Reaching a target density for Si5SnC6 (P3m1) by adjusting the strain along [0001] under uniaxial stress

The target is a density of 3.953 g/cm³ for Si5SnC6 (P3m1). A deviation of up to 0.006 g/cm³ is acceptable. We change the strain along [0001] under uniaxial stress and calculate with PET-OMat-S in UPET. Only the following settings can be chosen for a run: -2, -1, 0, +1 and +2 %.

First we try 0 %. We obtain 4.016 g/cm³. The current value is too high. Here the physics helps, since stretching a crystal usually lowers its density. The next setting is therefore +1 %. It gives 3.984 g/cm³. A straight line through the two latest points crosses the target at roughly +2.0 %. So we go to +2 %, the nearest setting. This gives 3.957 g/cm³. We are done. The run at +2 % gives 3.957 g/cm³, close enough to 3.953 g/cm³. In total we needed three runs.